Goal: among 8 crystals of space group Fm-3m, a crystal with an effective electron mass of 0.278 mₑ (within 0.009 mₑ). Each candidate was run singly with vdW-DF-C09 in SIESTA.

For each candidate the band gap had been calculated before. The table gives these values.

```
candidate,band gap (eV)
Ba2TiPbO6,1.2
KNaZn2F6,3.9
Ba2TaAlO6,3.6
Sr2TiSnO6,3.1
CsKMg2F6,6.7
CaSiF6,7.4
Ba2TiSnO6,2.7
Mg2HfTiO6,1.2
```

For crystals of space group Fm-3m, earlier results showed band gap and effective electron mass rising together: where the band gap was larger, the effective electron mass was mostly larger as well. The candidates were chosen accordingly.

Run 1 was on CaSiF6. The effective electron mass came to 0.567 mₑ. Since the value was too high, the next candidate needed a smaller band gap. Ba2TaAlO6, at 3.6 eV, was run and gave 0.834 mₑ. Contrary to the guide, Ba2TaAlO6 gave a result further from the target, which showed that the band gap was not all that counted. Search continued. To bring the value down toward the target, a smaller band gap was tried: Mg2HfTiO6, at 1.2 eV, which gave 0.277 mₑ. Its result lay within the tolerance, so this was the crystal looked for. The search ended after three runs.